The mean nearest-neighbour distance of GeSn3O4 (Cm) depends on the pressure. Target: 2.108 Å, tolerance 0.001 Å. Each run is an rVV10 calculation in VASP. The run grid is fixed at 0, 1, 2 and 3 GPa. Points between these settings cannot be run.

The first run is at 1 GPa. It gives 2.106 Å. It is known that pressure usually brings the atoms closer together. The value is too low, so 0 GPa is the next setting. It gives 2.108 Å. That meets the target of 2.108 Å within the tolerance. No further runs are needed.